Goal: among 13 crystals of space group P4/mmm, find one whose mean nearest-neighbour distance is 3.238 Å, allowing 0.030 Å either way. We run r2SCAN in VASP for one candidate at a time.

For each candidate the mean atomic mass is already available:

| candidate | mean atomic mass (u) |
|---|---|
| Cd2TeSe | 108 |
| Al3RhIr2 | 95 |
| HfCrN2 | 65 |
| PtW | 189 |
| MgPbSeS | 86 |
| Ba2ScNbO6 | 51 |
| ZnSnTeSe | 98 |
| TiAl2Ag | 52 |
| ZrHfSn2O6 | 60 |
| CsPbI2Cl | 126 |
| Sn3PbF12 | 49 |
| Sr2TaSnO6 | 57 |
| InCu6Sn | 77 |

In earlier results for crystals of space group P4/mmm, the crystals with a larger mean nearest-neighbour distance were mostly the ones with a higher mean atomic mass, so we use the mean atomic mass to guide the search.

1. First up is ZnSnTeSe, with a mean nearest-neighbour distance of 2.894 Å.
2. Too low, so the next candidate should have a higher mean atomic mass. We take CsPbI2Cl (126 u) and get 3.258 Å.

This is close enough to the target of 3.238 Å, so the search ends with this crystal after two runs.